This search goes through 12 crystals that contain germanium to find a formation energy of −0.39 eV/atom within 0.09 eV/atom. The calculations use SevenNet-0 in SevenNet 0.13.0, one candidate at a time.

We list the volume per atom of the candidates in the table below. The values are taken from earlier calculations.

| candidate | volume per atom (Å³) |
|---|---|
| Pt8Si7Ge (Pm) | 15.689 |
| Si4Ge5Pb (Imm2) | 24.035 |
| ThPt2Ge2 (P4/nmm) | 19.372 |
| GeO2 (C2/c) | 16.673 |
| ZrSiGeSnO8 (Pm) | 10.847 |
| ZnGeP2 (I-42d) | 20.507 |
| BaLuAl4Ge4 (P2/m) | 22.963 |
| HfTi2GeO8 (Pm) | 17.697 |
| Si4Ge (Cm) | 20.984 |
| CrFeCoGe (F-43m) | 11.646 |
| Ge6TeSe5 (Cm) | 25.273 |
| Ti2Pd2SiGe (Pmn2_1) | 15.405 |

We rely on a trend found in earlier results for crystals that contain germanium. A larger volume per atom there mostly comes with a higher formation energy. This trend informs which candidate to try. The search starts with ThPt2Ge2, which gives −0.94 eV/atom. Since the value is too low, BaLuAl4Ge4 is taken next for its larger volume per atom of 22.963 Å³. The result is −0.36 eV/atom. The result agrees with the target of −0.39 eV/atom within the tolerance. This crystal is the one looked for.